# Choice of thickness of a film with (101) faces for a required maximum atomic spin moment in FePt (P4/mmm)

We need the thickness of a film with (101) faces that brings the maximum atomic spin moment of FePt (P4/mmm) to 2.947 μB, within 0.001 μB. Runs are made with PBEsol in GPAW. Runs are possible at 4.4, 8.7, 13.1 and 17.5 Å only.

The first run is at 13.1 Å. It gives 2.944 μB.

Below target. We try 8.7 Å to learn which way to move. It gives 2.947 μB. This is within the tolerance. The search ends after two runs.